**Biaxial strain in the (0001) plane required for a given volume per atom of GaBAs2 (R3m)**

The objective is a volume per atom of 17.58 Å³ for GaBAs2 (R3m), to within 0.03 Å³, by adjusting the biaxial strain in the (0001) plane. Each run is a MACE-MPA-0+D3(BJ) calculation in MACE 0.3.16. Calculations are available only at the following settings: -2.25, -1.5, -0.75 and 0 %.

An initial run is made at 0 % and gives 18.12 Å³. At this stage the result is too high. It is known that stretching a crystal usually gives it more volume. The search therefore moves to -0.75 %, where the value is 17.93 Å³. A straight line through the last two runs reaches the target at about -2.13 %. The nearest available setting is -2.25 %, which gives 17.57 Å³. This satisfies the tolerance, and the search is concluded.